### The share of Zn replaced by Hg at which ZnTe (zinc blende) reaches a target lattice parameter a

We want to find the share of Zn replaced by Hg at which the lattice parameter a of ZnTe (zinc blende) reaches 6.29 Å, within 0.02 Å. We answer this with calculations using PBEsol in VASP. Only the following settings are possible for the runs: 0, 25, 50, 75 and 100 %.

At 0 %, the first run gives 6.07 Å. The search started at one end of the range, and the result was too low. That leaves only the settings on one side. I chose 50 % for the next run. The result was 6.29 Å. So the target of 6.29 Å is met within the tolerance. It took two runs.